At which pressure does the density of V2RuMo (Heusler) come to 9.28 g/cm³, within 0.01 g/cm³? This is answered by SCAN calculations carried out in VASP. The settings available for runs are limited to 0, 1.5, 3, 4.5 and 6 GPa.

A first run is made at 0 GPa, giving 9.06 g/cm³. It is known that pressure raises the density. With the current value too low, 1.5 GPa was therefore chosen next, and 9.12 g/cm³ was obtained. A linear estimate from the last two runs puts the target near 5.5 GPa. At 6 GPa, the closest setting available, 9.28 g/cm³ is obtained. The target is met at 6 GPa with 9.28 g/cm³. In all, three runs were made.